Which of 10 films with (100) faces that contain bromine gives a minimum direct gap of 3.083 eV? We accept results within 0.100 eV. Calculations use PBEsol in GPAW, one candidate at a time.

We already have mean nearest-neighbour distances for all candidates from earlier calculations. They are listed below.

| candidate | crystal structure | film | mean nearest-neighbour distance (Å) |
|---|---|---|---|
| Cd3Br4F2(100) | I4/mmm | 15.8 Å | 2.4124 |
| LiAg2Br3(100) | Cmmm | 8.4 Å | 2.7575 |
| K5Br2Cl3(100) | Immm | 9.0 Å | 3.0489 |
| Cs3I2Br(100) | Cmmm | 12.6 Å | 3.7518 |
| SrBrF(100) | P4/nmm | 8.3 Å | 2.6353 |
| PbBr2(100) | rutile | 7.0 Å | 2.8348 |
| LiAlBr4(100) | Cmmm | 12.6 Å | 2.4586 |
| CsAuBr3(100) | I4/mmm | 7.6 Å | 2.7113 |
| PbBrF(100) | P4/nmm | 6.2 Å | 2.6195 |
| Cs5Br4Cl(100) | I4/m | 16.9 Å | 3.4725 |

For films with (100) faces that contain bromine, earlier results link mean nearest-neighbour distance and minimum direct gap. A larger mean nearest-neighbour distance usually means a larger minimum direct gap. The choice follows that link. The search begins with Cs5Br4Cl(100), which gives 4.081 eV. Above target. The next choice is PbBr2(100), with a smaller mean nearest-neighbour distance of 2.8348 Å. Its result is 3.125 eV. This crystal meets the target of 3.083 eV within the tolerance. We stop here, after two runs.